**A search over crystals of three elements for a given effective hole mass**

We want to find, among 15 crystals of three elements, one with an effective hole mass of 2.61 mₑ, give or take 0.10 mₑ. I calculate the effective hole mass with r2SCAN+rVV10 in VASP for one candidate after the other. Before these calculations, the structures had been relaxed with PBEsol.

The table below lists the minimum direct gap for each candidate, taken from earlier calculations.

| candidate | structure | minimum direct gap (eV) |
|---|---|---|
| ZrSO | P2_13 | 3.50 |
| Au2GeS3 | Cc | 0.37 |
| YGaN2 | R-3m | 2.47 |
| LaAlO3 | Imma | 4.36 |
| HfGeO4 | I-4m2 | 3.90 |
| Si3Ge4Sn3 | Cm | 0.47 |
| Lu3TaO7 | C222_1 | 3.85 |
| SICl | R-3 | 1.71 |
| Al2AsP | R3m | 2.53 |
| KAsS2 | R-3m | 1.95 |
| V2CdO6 | C2/m | 2.50 |
| HfTi3O8 | Cm | 3.45 |
| LuAsO4 | I4_1/amd | 4.39 |
| SiGe5N8 | R-3m | 2.65 |
| AlGa5N6 | P3m1 | 2.55 |

What helps here is that, for crystals of three elements, earlier results show a larger minimum direct gap mostly going with a larger effective hole mass. I picked candidates on that basis.

The first candidate was Au2GeS3, with an effective hole mass of 0.35 mₑ. Too low, so the search moved to a larger minimum direct gap. The next candidate, AlGa5N6 with 2.55 eV, gave 0.55 mₑ. The value is too low, so the next choice was LuAsO4, whose minimum direct gap is larger at 4.39 eV. It came out at 2.62 mₑ. That matches the target of 2.61 mₑ within the tolerance, so this is the crystal I was looking for. It took three runs to find it.